The question here is at which strain along [001] under uniaxial stress the uniaxial stress of LaMnGe (P4/nmm) reaches 0.6 GPa, within 0.1 GPa. I answered it with BEEF-vdW calculations in VASP 6.6.1. Keep in mind that we can run it at -2, -1, +1 and +2 %, and at no other setting.

The first setting tried was +1 %, and it gave 0.3 GPa. The value so far is too low. Since more stretching needs more tensile stress, the next setting belongs on the side that corrects this, so I tried +2 %, which gives 0.6 GPa. This result is close enough to 0.6 GPa, so no further runs are needed. The search took two runs in total.